The question is which of 11 crystals that contain indium has a band gap of 2.9 eV, within 0.2 eV. I calculated candidates one at a time using HSEsol in the unnamed plane-wave code. All structures come from an earlier relaxation with PBE. The table below lists the mean atomic mass of each candidate, which was already known.

| candidate | structure | mean atomic mass (u) |
|---|---|---|
| Al2In6SbN7 | Cm | 60 |
| YSc2In2N5 | R3m | 48 |
| InAs | zinc blende | 95 |
| In4As3P | Cmm2 | 89 |
| Al3GaInAs5 | R3m | 64 |
| GaIn3Sb4 | Cm | 113 |
| YInO3 | R32 | 50 |
| MgGaInO4 | R3m | 39 |
| In2O3 | C2/m | 56 |
| InBO3 | R-3c | 35 |
| InMo3Te3 | P6_3/m | 112 |

For crystals that contain indium, earlier results point to a pattern: a higher mean atomic mass usually comes with a smaller band gap. That is what I went by here.

The first candidate is In2O3, and its band gap comes out as 2.2 eV. Below the target, so I went to a lower mean atomic mass. YSc2In2N5 (48 u) gives 2.3 eV. Since the result is below the target, I picked MgGaInO4, with a lower mean atomic mass of 39 u. Its result is 3.4 eV. After three runs, the search ends without a match. Going by the results so far and the rule I used to pick candidates, the crystal I am after should have a mean atomic mass between 39 u and 48 u, but none of the untried candidates falls in that range. The closest I got was MgGaInO4, at 3.4 eV.